## Search over biaxial strain in the (001) plane for a wanted mean nearest-neighbour distance of SnSiO4 (Cmmm)

Using the unnamed code with PBEsol, the search determines the biaxial strain in the (001) plane at which the mean nearest-neighbour distance of SnSiO4 (Cmmm) equals 1.8217 Å, within a tolerance of 0.0010 Å. Runs are possible only at the following settings: -3, -2, -1 and 0 %.

A first calculation at 0 % yields 1.8379 Å.

The latest result is too high. The next setting is taken from the side indicated by the fact that stretching a crystal usually moves its atoms apart, so the search proceeds to −1 %, where the value is 1.8297 Å.

A straight line through the last two runs reaches the target at about −2.0 %. The nearest available setting is −2 %, which gives 1.8221 Å.

The result is within the tolerance, so the workflow accepts it and stops the search.